Of 11 films with (110) faces, which reaches a surface energy of 3.1 J/m², within 0.1 J/m²? Calculations with PBEsol in GPAW answer this, one candidate at a time.

Earlier calculations give the mean nearest-neighbour distance for each candidate, as follows.

```
candidate     crystal structure    film  mean nearest-neighbour distance (Å)
LaB6(110)                 Pm-3m   5.8 Å                                 1.87
FeNi2Pt(110)               Pmmm   8.4 Å                                 2.48
KCl(110)              rock salt  13.3 Å                                 3.06
CsBrF(110)               I4/mmm  12.1 Å                                 2.57
InSb(110)           zinc blende   9.2 Å                                 2.80
Pd(110)                     fcc   4.1 Å                                 2.64
TiSiGe(110)                F222   6.3 Å                                 2.46
WMo(110)                   Cmme   6.4 Å                                 2.60
NaPb(110)                P4/mmm   4.8 Å                                 3.24
TaAl(110)                P4/mmm  11.9 Å                                 2.78
NaI(110)              rock salt   9.0 Å                                 3.09
```

For films with (110) faces, earlier results link a larger mean nearest-neighbour distance to a lower surface energy in most cases. The choice follows this rule. First candidate: TaAl(110). Its surface energy comes out as 2.3 J/m². The value falls short of the target, so the next candidate has a smaller mean nearest-neighbour distance. CsBrF(110), at 2.57 Å, gives 0.1 J/m². The rule of thumb fails for CsBrF(110), whose result lies further from the target. The mean nearest-neighbour distance is not the only factor. Since the result is below the target, a crystal with a smaller mean nearest-neighbour distance comes next. LaB6(110), at 1.87 Å, gives 3.1 J/m². That is close enough to the target, and this crystal is the one looked for.